### Selecting from crystals that contain hydrogen by band gap

Our target is a band gap of 3.825 eV, with a tolerance of 0.200 eV. The candidates are 11 crystals that contain hydrogen. We compute their band gaps one by one with PBEsol+D3(BJ) in GPAW. Before these calculations, all structures had been relaxed with PBE+D3(BJ). We already have the mean atomic mass for each crystal. It is shown in the table.

```
candidate	structure	mean atomic mass (u)
CaHBr	P4/nmm	40.33
LiHO	P4/nmm	7.98
CdH2O2	P-3m1	29.28
GaH4NF4	I4/mcm	16.38
InH4NF4	I4/mcm	20.89
Au5HI4	I4/mmm	149.35
H2O	I4_1/amd	6.00
Au5HBr4	I4/mmm	130.55
MgZnH4O4	C2/m	15.77
AlH3O3	P2_1/c	11.14
Rb5PH2	P4/mmm	57.54
```

Earlier results give us a guide for crystals that contain hydrogen. In them, the mean atomic mass and the band gap mostly move in opposite directions. So a higher mean atomic mass points to a smaller band gap.

The search begins with Rb5PH2, which gives 0.443 eV.

The result falls short of the target. The next candidate should have a lower mean atomic mass. We take H2O, whose mean atomic mass is 6.00 u, and obtain 5.235 eV.

A straight line through the last two results puts the target at a mean atomic mass of about 21.17 u. Of the remaining crystals, InH4NF4 comes nearest, with 20.89 u. It gives 3.964 eV.

This lies within the tolerance. The search therefore stops at this crystal.